The task is to find the strain along [11-20] under uniaxial stress at which Cd6Te2SeS3 (P3m1) has a transverse strain of −0.544 %. A result within 0.050 % counts. We use PET-OMAD-S in UPET. The answer must come from the settings we can actually run. Those are -1.5, -0.75, +0.75 and +1.5 %, and only those.

We start at −1.5 %. The result is 0.523 %. So far the value is too high. Since a crystal that is stretched in one direction usually shrinks across it, the search moves to −0.75 %. That run gives 0.264 %. Draw a straight line through the last two runs. It reaches the target at about +1.59 %. The nearest available setting is +1.5 %. It gives −0.539 %. That meets the tolerance. No further runs are needed.